## The share of K replaced by Li that gives K (bcc) a chosen maximum zone-centre vibration frequency

At what share of K replaced by Li does the maximum zone-centre vibration frequency of K (bcc) come to 191.60 cm⁻¹, within a tolerance of 7.00 cm⁻¹? Calculations with PBEsol in VASP are used to find out. Calculations for this entry are available only at 0, 25, 50, 75 and 100 %.

At 100 %, the starting point, the calculation yields 337.03 cm⁻¹. Too high at the extreme setting, so the next run moves inward. At 50 % the result is 168.27 cm⁻¹. The results at 50 % and 100 % enclose the target. The run at 75 %, which lies between them, comes out at 205.20 cm⁻¹. The search ends without a setting inside the tolerance. The target of 191.60 cm⁻¹ lies between the results for 50 % and 75 %, which are neighbours among the available settings, but both miss it. The closest is 75 %, with 205.20 cm⁻¹. Interpolating linearly between them places the target at roughly 66 %.

All runs from the steps above are collected in the table below, kept in the order in which they were done.

```
share replaced (%)  max. vibration at Γ (cm⁻¹)
100                                     337.03
50                                      168.27
75                                      205.20
```